Tuning the pressure to reach a chosen Poisson's ratio for GaP (zinc blende)

Using PBEsol in VASP 6.6.1, we searched for the pressure at which the Poisson's ratio of GaP (zinc blende) equalled 0.257 within 0.003. Only 0, 2, 4 and 8 GPa were open to calculation, so the answer had to be chosen from among these values.

Starting at 0 GPa, we found 0.241. With the first run at the end of the available range and its result too low, every remaining candidate lay on one side. We took 2 GPa next and obtained 0.258. With the result inside the tolerance around the target of 0.257, the search finished after two runs. Interpolating between the runs, exactly 0.257 would have been reached at about 1.88 GPa.